Using PBEsol in VASP 6.6.1, I calculate the elastic constant C44 of 10 crystals of three elements one by one until one comes to 93.10 GPa, within 3.00 GPa.

From earlier calculations I already know the mean nearest-neighbour distance of every candidate:

| candidate | structure | mean nearest-neighbour distance (Å) |
|---|---|---|
| Mg3Te2Se | P-3m1 | 2.859 |
| Pb6SeS5 | P-3m1 | 2.960 |
| TiSi5N8 | F-43m | 1.850 |
| LiAg2Ge | Heusler | 2.728 |
| RbCuF3 | cubic perovskite | 2.197 |
| SrCd2Bi2 | P-3m1 | 3.041 |
| SrZn2N2 | P-3m1 | 2.220 |
| LiFePt2 | P4/mmm | 2.605 |
| GaIn3N4 | P-43m | 2.041 |
| CrAgS2 | P-3m1 | 2.475 |

In earlier results for crystals of three elements, the mean nearest-neighbour distance and the elastic constant C44 mostly move in opposite directions: a larger mean nearest-neighbour distance usually means a lower elastic constant C44. I let this guide the search. The first candidate is RbCuF3, and its elastic constant C44 comes out as 39.21 GPa. This is too low, so I take a crystal with a smaller mean nearest-neighbour distance next: TiSi5N8, whose mean nearest-neighbour distance is 1.850 Å. It gives 230.18 GPa. A straight line through the last two results puts the target at a mean nearest-neighbour distance of about 2.099 Å. Of the candidates left, GaIn3N4 comes nearest (2.041 Å), and it gives 91.46 GPa. That fits 93.10 GPa within the tolerance, and the search ends after three runs.